**A target transverse speed of sound among crystals with the Heusler structure that contain ruthenium**

Goal: among 11 crystals with the Heusler structure that contain ruthenium, find one whose transverse speed of sound is 3.538 km/s within 0.030 km/s. Method: PET-OMAD-S calculations in UPET 0.3.1, one candidate after another.

Before choosing, we collect what is already known. Earlier calculations provide the mean nearest-neighbour distance for each candidate:

```
candidate  mean nearest-neighbour distance (Å)
Ga2RhRu                                 2.5850
TiTaRu2                                 2.6814
LiIn2Ru                                 2.7836
TiAlRu2                                 2.6060
AlRu2Mo                                 2.6214
TaAlRu2                                 2.6499
Ga2IrRu                                 2.5976
Al2NiRu                                 2.5257
TiNbRu2                                 2.6815
Ga2CoRu                                 2.5286
V2RuW                                   2.6056
```

For crystals with the Heusler structure that contain ruthenium, earlier results give a useful rule: when the mean nearest-neighbour distance is larger, the transverse speed of sound is mostly lower. The choice below follows this rule.

The first candidate is Ga2IrRu. Its transverse speed of sound comes out as 2.643 km/s.

The result is below the target. The next choice is a crystal with a smaller mean nearest-neighbour distance: Al2NiRu, at 2.5257 Å. It gives 3.551 km/s.

This matches the target of 3.538 km/s within the tolerance, so this crystal is the one we are looking for.